Which strain along [001] under uniaxial stress brings the density of LaGaO3 (Imma) to 7.187 g/cm³, give or take 0.004 g/cm³? Runs with MACE-MPA-0+D3(BJ) in MACE settle it. The available runs cover -1.5, -0.75, 0, +0.75 and +1.5 % and nothing in between.

The first run, at -1.5 %, gives 7.199 g/cm³. So far the result is too high, and stretching a crystal usually lowers its density. That points the search toward -0.75 %, where the value becomes 7.180 g/cm³. Between -1.5 % and -0.75 %, neighbours among the available settings, the results bracket the target of 7.187 g/cm³ without either landing inside the tolerance. -0.75 % comes closest, at 7.180 g/cm³. Linear interpolation places the target at about -1.03 %.